Which of 10 crystals that contain tin has a maximum zone-centre phonon frequency without LO shift of 154.9 cm⁻¹, within 20.0 cm⁻¹? To answer this, the maximum zone-centre phonon frequency without LO shift is calculated for one candidate at a time with PET-OMat-S in UPET 0.3.1.

For each candidate, the mean nearest-neighbour distance is already known from previous calculations and is tabulated below.

```
candidate          mean nearest-neighbour distance (Å)
CoCuPdSn (P3m1)                                 2.4662
Si9Ge2Sn3 (R3m)                                 2.4540
Si14SnPb (P-42m)                                2.4159
Si4GeSn2C (Pm)                                  2.2196
CoCuAuSn (P3m1)                                 2.5328
CdSn3S4 (Pm-3m)                                 2.8855
Ag5AuSn6 (P-3m1)                                2.8700
MnGa2SnO6 (P-6m2)                               2.0370
Ge2SnN4 (R3m)                                   2.0019
InAuSn3 (Cc)                                    2.9079
```

Among crystals that contain tin, a larger mean nearest-neighbour distance has mostly gone with a lower maximum zone-centre phonon frequency without LO shift in earlier results, and the choice of candidates is guided by this. The first candidate is CoCuPdSn, with a maximum zone-centre phonon frequency without LO shift of 269.0 cm⁻¹. Since the result exceeds the target, CoCuAuSn is chosen next for its larger mean nearest-neighbour distance of 2.5328 Å. Its value is 242.0 cm⁻¹. The result is above the target, which points to a crystal with a larger mean nearest-neighbour distance. Ag5AuSn6, whose mean nearest-neighbour distance is 2.8700 Å, gives 164.1 cm⁻¹. The crystal sought has therefore been found, after three runs.